We want to find the biaxial strain in the (0001) plane at which SiGe6Sn3 (R3m) has an in-plane stress of -0.502 GPa, to within 0.100 GPa, using MACE-MPA-0 calculations in MACE 0.3.16. Calculations are available only at the following settings: -1, -0.5, +0.5 and +1 %.

The first run, at +1 %, gives 1.055 GPa.

With the result too high, we can rely on a simple physical fact: more stretching needs more tensile stress. The setting that this suggests next is -0.5 %, and it gives -0.562 GPa. This is within the tolerance, so the search ends here after two runs.